**The biaxial strain in the (001) plane at which HfSiO4 (F-43m) reaches the wanted maximum zone-centre phonon frequency without LO shift**

In this part we want to find the biaxial strain in the (001) plane at which the maximum zone-centre phonon frequency without LO shift of HfSiO4 (F-43m) reaches 1059.87 cm⁻¹, within 1.00 cm⁻¹. To answer this we ran calculations with PBE in VASP. Only the settings -1, 0, +1 and +2 % were possible for the runs.

The run at −1 % comes out at 1062.66 cm⁻¹.

The value from the first run, at the extreme setting, was too high. With only one direction left to go, we moved on to 0 %. This run gave 1055.34 cm⁻¹.

We could not find a setting that hits 1059.87 cm⁻¹ within the tolerance. It sits between the results of the neighbouring settings −1 % and 0 %. Of these, −1 % comes closest with 1062.66 cm⁻¹. Drawing a straight line between them suggests the target would be reached at about −0.6 %.